This brief looks for the biaxial strain in the (001) plane at which ZrTiSi4 (F222) has a volume per atom of 15.685 Å³, to within 0.030 Å³. The calculations use PBE and are run with GPAW 26.7.0. For reference, the available settings are 0, +0.8, +1.6 and +2.4 %, and no others.

Starting at 0 %, the calculation gives 15.492 Å³. The value so far is too low. Since stretching a crystal usually gives it more volume, the next run moves to +1.6 %, which gives 15.904 Å³. From the last two runs, a linear estimate gives roughly +0.75 %. The next run is at +0.8 %, the nearest available setting, with a result of 15.699 Å³. That is close enough to the target of 15.685 Å³, and the search stops here.